Question: which of 13 point defects in crystals that contain phosphorus reaches a change in volume per atom of -1.30 %, within 0.20 %? I answer it one calculation at a time, with GFN1-xTB in tblite 0.8.0.

Each candidate's distance to the site's neighbours, taken from earlier calculations, is shown below.

\begin{tabular}{lrrr}
\hline
candidate & crystal structure & defect & mean distance to neighbours (Å) \\
\hline
Al2In3As4P & R3m & Se-doped, cell of 30 atoms & 2.4859 \\
Al3AsP2 & Imm2 & Zn-doped, cell of 30 atoms & 2.5525 \\
AlIn6As2P5 & R3m & 16.7\% Si & 2.4026 \\
Al4As3P & Amm2 & Hg-doped, cell of 64 atoms & 2.6541 \\
Al5As2P3 & R3m & S-doped, cell of 40 atoms & 2.4283 \\
In6As5P & Pm & Se-doped, cell of 24 atoms & 2.6929 \\
Ga3As2P & P3m1 & 12.5\% Bi, +0.5\% biaxial strain in the (0001) plane & 2.6295 \\
GaAlP2 & Cm & 25\% Zn & 2.5209 \\
Al4Ga2As5P & P3m1 & 6.25\% Be & 2.3353 \\
Al2GaAs2P & Pm & Se-doped, cell of 24 atoms & 2.5191 \\
AlGa2As2P & Imm2 & Sb-doped, cell of 30 atoms & 2.6270 \\
Al2GaP3 & Cm & 12.5\% Zn & 2.5339 \\
Al3GaAs2P2 & Pm & Pb-doped, cell of 32 atoms & 2.7441 \\
\hline
\end{tabular}

Previous results for point defects in crystals that contain phosphorus link distance to the site's neighbours and change in volume per atom. Those with a larger distance to the site's neighbours mostly have a larger change in volume per atom, and I choose on that basis.

Starting with Se-doped Al2In3As4P: 0.96 %.

The result is above the target, so the next pick has a smaller distance to the site's neighbours. That is Al4Ga2As5P with 6.25% Be, with 2.3353 Å, and it gives -1.27 %.

So this is the one, and I stop here.